Calculations with PBEsol in FLEUR MaX-R8.1 are used to find the pressure at which the minimum direct gap of AlAs (zinc blende) comes to 1.667 eV, to within 0.020 eV. Structural relaxation had been performed separately, with PBE, before the values reported here were computed. Calculations are available only at 0, 1, 2 and 4 GPa.

Starting at 2 GPa, the calculation gives 1.889 eV.

This is above the target. As a single run does not show which direction to take, a second run is made at 4 GPa. It gives 2.083 eV.

The last two results, joined by a straight line, point to about −0.3 GPa. The nearest available setting is used, at 0 GPa, and gives 1.675 eV.

With 1.675 eV at 0 GPa, the target is met. In total, three runs were needed.